Here I determine the number of layers at which GeC (P6_3/mmc) reaches a band gap of 0.76 eV, within 0.07 eV, by calculation with rev-vdW-DF2 in Quantum ESPRESSO. The settings available to me are 1, 2, 3 and 5 layers, and nothing in between.

Starting at 2 layers, I get 1.12 eV. The value is above the target. To learn which direction lowers it, I run a second point at 5 layers and get 0.56 eV.

With the target between the values at 2 layers and 5 layers, I go to 3 layers and find 0.77 eV. I am now within the tolerance of the target and stop after three runs.

The table below lists every run I made, in the order I made them.

```
layers,band gap (eV)
2,1.12
5,0.56
3,0.77
```